I looked for the share of Zn replaced by Mg at which the lattice parameter c of Zn3CdSeS3 (R3m) reaches 10.0280 Å, within 0.0200 Å, by calculating it with WC in SIESTA. Only 0, 33.3, 66.7 and 100 % can be used as settings.

At 0 %, the first calculation yields 9.5451 Å. The value from the first run, taken at an end of the range, was too low. The settings left to try all lie on the same side of it. Of these, 33.3 % is next, with a result of 9.7055 Å. Since the last step did not go far enough, I moved on to 66.7 % and obtained 9.8605 Å. The last step went in the right direction but not far enough, so I continued to 100 %. It gives 10.0218 Å. The value is within the tolerance, so the search was complete after four runs.